Let's find a crystal among 11 crystals of four elements whose formation energy is -1.518 eV/atom, within 0.100 eV/atom. We run MACE with MACE-MPA-0 on one candidate at a time.

Earlier calculations give us the volume per atom of every candidate, as listed here:

```json
[
  {"candidate": "ZnCdSnO4", "structure": "Pmma", "volume per atom (Å³)": 13.4},
  {"candidate": "CrCoCuPb", "structure": "F-43m", "volume per atom (Å³)": 15.3},
  {"candidate": "Ti5NbC3N3", "structure": "P3m1", "volume per atom (Å³)": 10.0},
  {"candidate": "Hf3Ti3Al2Pt", "structure": "Amm2", "volume per atom (Å³)": 18.6},
  {"candidate": "TaAlSn2O6", "structure": "P4/mmm", "volume per atom (Å³)": 12.4},
  {"candidate": "Pb4TeSeO2", "structure": "P2/m", "volume per atom (Å³)": 24.6},
  {"candidate": "Hf2TiTaSi4", "structure": "Pmm2", "volume per atom (Å³)": 16.5},
  {"candidate": "Sc8AlInN10", "structure": "P-1", "volume per atom (Å³)": 11.3},
  {"candidate": "LaY2AlO6", "structure": "P3m1", "volume per atom (Å³)": 13.3},
  {"candidate": "HfTiPb2O6", "structure": "I4/m", "volume per atom (Å³)": 13.4},
  {"candidate": "AlGaIn2Sb4", "structure": "P3m1", "volume per atom (Å³)": 32.8}
]
```

Earlier results give a useful rule for crystals of four elements: where the volume per atom is larger, the formation energy is mostly higher as well. We let this guide the choice.

1. We start with TaAlSn2O6, and its formation energy comes out as -2.262 eV/atom.
2. With the value below the target, Hf2TiTaSi4 is tried next for its larger volume per atom of 16.5 Å³. The result is -0.399 eV/atom.
3. The result exceeds the target, so a smaller volume per atom is needed. LaY2AlO6 has 13.3 Å³ and gives -3.224 eV/atom.
4. From the last two results, a straight line says we need a volume per atom of roughly 15.2 Å³. Among the remaining crystals, CrCoCuPb is nearest with 15.3 Å³. Its result is 0.468 eV/atom.
5. Too high. ZnCdSnO4, whose volume per atom is 13.4 Å³, is smaller in volume per atom and gives -1.560 eV/atom.

That settles it: this is the crystal we were looking for, found after five runs.